The biaxial strain in the (0001) plane at which the maximum zone-centre phonon frequency without LO shift of GeTe (R3m) reaches 122.77 cm⁻¹, within 0.60 cm⁻¹, is sought here by calculations with PBE in GPAW 26.7.0. The settings considered here are restricted to 0, +0.75, +1.5 and +2.25 %.

Starting at 0 %, the calculation gives 134.96 cm⁻¹. The first calculation used the setting at one end of the range and gave a value above the target. The search was accordingly restricted to the remaining side, where +1.5 % yielded 126.68 cm⁻¹.

A linear estimate from the last two runs places the target near +2.21 %. The closest setting available is +2.25 %, and it yields 122.67 cm⁻¹. The target is thus reached within the tolerance, and the search was completed after three runs.